### Finding the right pressure for a target minimum optical phonon frequency in HfTaN2 (P-6m2)

My question here is simple: what pressure brings the minimum optical phonon frequency of HfTaN2 (P-6m2) to 104.6 cm⁻¹, give or take 0.4 cm⁻¹? To find out, I ran SevenNet-0 calculations in SevenNet. I could only run the calculations at 0, 2, 4, 6 and 8 GPa, so the answer has to come from those settings.

At 0 GPa, the result is 97.6 cm⁻¹. Because I had started at an extreme setting and fallen short, there was only one direction left to go. I moved to 4 GPa and obtained 101.6 cm⁻¹. Right direction, not far enough. The next run, at 8 GPa, gives 105.7 cm⁻¹. By a straight line through the last two points, the target should lie around 6.9 GPa. At 6 GPa, the nearest setting, the result is 103.6 cm⁻¹. No available setting meets the target of 104.6 cm⁻¹ within the tolerance. It sits between the results for 6 GPa and 8 GPa, which are neighbours, and the nearer one is 6 GPa at 103.6 cm⁻¹. Interpolating linearly between the two puts the target at about 7.0 GPa.